## Which of the aluminium-doped crystals that contain nitrogen meets a target change in volume per atom

This search uses PBEsol in VASP 6.6.1 to calculate the change in volume per atom of 9 aluminium-doped crystals that contain nitrogen, one at a time, until one comes to 1.60 % within 0.04 %.

Each candidate's distance to the site's neighbours is available from earlier work, summarised here:

```
candidate   crystal structure                      defect  mean distance to neighbours (Å)
Si3N4                  P6_3/m  Al-doped, cell of 28 atoms                             1.83
Hf3N4                   Fd-3m  Al-doped, cell of 28 atoms                             1.98
Ge3N4                  P6_3/m  Al-doped, cell of 28 atoms                             1.85
Ga5In3N8                 P3m1  Al-doped, cell of 48 atoms                             1.93
Y2ScGaN4                 R-3m  Al-doped, cell of 32 atoms                             2.20
Ge2SiN4                 I-42d  Al-doped, cell of 28 atoms                             1.87
Si3Ge2SnN8                 Pm  Al-doped, cell of 28 atoms                             1.87
Ga2B3N5                    Cm  Al-doped, cell of 30 atoms                             1.85
Ga4AsN3                 P-43m  Al-doped, cell of 32 atoms                             2.03
```

Previous results for aluminium-doped crystals that contain nitrogen point to a simple pattern. Where the distance to the site's neighbours is larger, the change in volume per atom is mostly smaller, and the search follows that. Candidate one is Al-doped Y2ScGaN4, and it gives -0.67 %. Since the value falls short, we turn to Al-doped Ge2SiN4, with a smaller distance to the site's neighbours of 1.87 Å. The result is 0.24 %. The result is below the target. Moving to a smaller distance to the site's neighbours, we try Al-doped Ge3N4 (1.85 Å), which gives 0.36 %. That is too low, so a crystal with a smaller distance to the site's neighbours is next: Al-doped Si3N4, whose distance to the site's neighbours is 1.83 Å. It gives 1.61 %. This crystal fits the target, and the search ends here.